At which biaxial strain in the (001) plane does the minimum direct gap of Ge4Se3S (Pm) reach 1.038 eV, within 0.002 eV? Calculations with rev-vdW-DF2 in VASP 6.6.1 answer this. Calculations are available only at the following settings: -1, 0, +1 and +2 %.

At +1 %, the result is 1.032 eV.

The result falls short of the target. A second run at 0 %, needed to find the direction, yields 0.975 eV.

That moved away from the target. A run on the other side, at +2 %, gives 1.037 eV.

This lies within the tolerance of the target, so the search ends after three runs.